Which of 10 crystals of space group I4_1md has a longitudinal speed of sound of 9.28 km/s, within 0.20 km/s? We calculate the longitudinal speed of sound one candidate at a time with PET-OMAD-S in UPET. The candidates and their known mean atomic masses:

```
candidate  mean atomic mass (u)
TaAs                     127.94
HfGeO4                    52.52
MoP                       63.46
SrPdTe                   107.21
WAs                      129.38
RuSiO4                    32.19
SiGeO4                    27.45
NbP                       61.94
HfSnO4                    60.20
Al2TeS2                   49.14
```

Earlier results on crystals of space group I4_1md guide the search. In that group, crystals whose mean atomic mass is higher mostly have a lower longitudinal speed of sound.

First we compute HfGeO4 and find a longitudinal speed of sound of 6.53 km/s. The result falls short of the target. Next comes SiGeO4, whose mean atomic mass is lower at 27.45 u, and it yields 9.37 km/s. That matches the target 9.28 km/s within the tolerance, and the search stops at this crystal after two runs.